### Search for a specified density of states near the Fermi level in crystals that contain ruthenium

Which of 8 crystals that contain ruthenium has a density of states near the Fermi level of 0.69 states/eV per atom, within 0.03 states/eV per atom? We answer this by calculating the density of states near the Fermi level of one candidate after another with r2SCAN+rVV10 in VASP 6.6.1. Prior to these calculations, the structures were relaxed with PBEsol. The table below gives the known mean atomic mass for every candidate.

| candidate | mean atomic mass (u) |
|---|---|
| Al2NiRu (P4/mmm) | 53.43 |
| Co3Ni2IrRu2 (Pmmm) | 86.07 |
| Co2Rh2Ru (I4/mmm) | 84.95 |
| Al2CoRu (P4/mmm) | 53.49 |
| NbAlRu2 (Heusler) | 80.51 |
| CuRu (Cmmm) | 82.31 |
| FeRu (Fd-3m) | 78.46 |
| TiNbAl2Ru4 (Pmm2) | 74.88 |

For crystals that contain ruthenium, earlier results indicate that the density of states near the Fermi level is mostly higher where the mean atomic mass is higher. This trend guides the search. The first candidate is FeRu, with a calculated density of states near the Fermi level of 0.98 states/eV per atom. The value is too high. We therefore turn to TiNbAl2Ru4, whose mean atomic mass is lower at 74.88 u, and obtain 0.68 states/eV per atom. This crystal meets the target, and no further candidates are examined.